Screening crystals that contain magnesium by transverse speed of sound

Using PET-OMat-S in UPET 0.3.1, I calculate the transverse speed of sound of 11 crystals that contain magnesium one at a time until one gives 2.839 km/s within 0.060 km/s. From earlier calculations, I already have the mean nearest-neighbour distance for every candidate:

```
candidate      structure  mean nearest-neighbour distance (Å)
Mg5HgTe4Se2         P3m1                                2.716
MgHg5Te3Se3         P3m1                                2.749
Sr3Mg3N4            P2/m                                2.203
MgCd2Se2S          P-3m1                                2.769
CaMgCo4S8          F-43m                                2.320
Mg3Zn3TeSe3S2       P31m                                2.464
Mg2TeSe              R3m                                2.655
Mg4Cd4Te5Se3          Pm                                2.713
MgPb2Se2S           P3m1                                2.890
Mg2Re2O7           Fd-3m                                2.010
Mg2Zn2TeSe3         Fmm2                                2.550
```

Among crystals that contain magnesium, those with a larger mean nearest-neighbour distance have mostly shown a lower transverse speed of sound in earlier results. I relied on this when selecting candidates. My first calculation is for Mg3Zn3TeSe3S2 and gives 2.277 km/s. Too low, so next comes Sr3Mg3N4 with a smaller mean nearest-neighbour distance of 2.203 Å, giving 3.150 km/s. A linear estimate from the last two results points to a mean nearest-neighbour distance near 2.296 Å. The closest remaining candidate is CaMgCo4S8, at 2.320 Å, which gives 2.849 km/s. With this result, the search is complete. This is the crystal I was after.